## Which of the films that contain tellurium has the required electron affinity?

The task is to find, among 15 films that contain tellurium, a crystal whose electron affinity is 3.495 eV within 0.070 eV. Each candidate is calculated in turn with SCAN, using VASP 6.6.1. It should be borne in mind that the atomic positions and cell shapes come from a prior relaxation with r2SCAN. For each candidate the band gap has been calculated before, and the values are listed in the table.

| candidate | crystal structure | film | band gap (eV) |
|---|---|---|---|
| Ag4TeSe(010) | Pc | 4.3 Å | 1.537 |
| Cd2HgTe2S(010) | Imm2 | 8.9 Å | 1.089 |
| NaLaTe2(10-10) | R-3m | 7.9 Å | 1.903 |
| Cs2TeI6(111) | Fm-3m | 6.7 Å | 1.931 |
| CdTe(11-20) | wurtzite | 11.5 Å | 1.742 |
| CdPb4Te4S(11-20) | R3m | 4.4 Å | 1.368 |
| Cd2HgTeS2(11-20) | P3m1 | 4.3 Å | 1.962 |
| MgCdTe2(11-20) | R3m | 11.4 Å | 2.112 |
| Cd2TeSe(11-20) | P3m1 | 4.4 Å | 2.479 |
| BaTeO3(001) | P2_1/m | 6.8 Å | 4.064 |
| SrTe(110) | rock salt | 11.9 Å | 1.774 |
| MgTe(10-10) | wurtzite | 4.0 Å | 3.457 |
| Ge2Sb2Te5(010) | Cm | 12.0 Å | 0.487 |
| Cd2HgTe2Se(11-20) | P3m1 | 9.0 Å | 1.182 |
| Hg3TeS2(11-20) | P3m1 | 8.8 Å | 0.841 |

We are guided by earlier results for films that contain tellurium: within this group, a larger band gap mostly goes with a smaller electron affinity.

1. Starting with BaTeO3(001), the calculation gives 1.271 eV.
2. Since the value is too low, we choose CdTe(11-20), with a smaller band gap of 1.742 eV, and obtain 3.830 eV.
3. From a linear estimate, a band gap of about 2.046 eV should hit the target. Of the remaining crystals, MgCdTe2(11-20) is closest at 2.112 eV, and its result is 3.638 eV.
4. The straight line through the last pair of results reaches the target at a band gap of about 2.388 eV. We therefore take Cd2TeSe(11-20), whose band gap is 2.479 eV, and find 3.464 eV.

This crystal is therefore the one we wanted, found after four runs.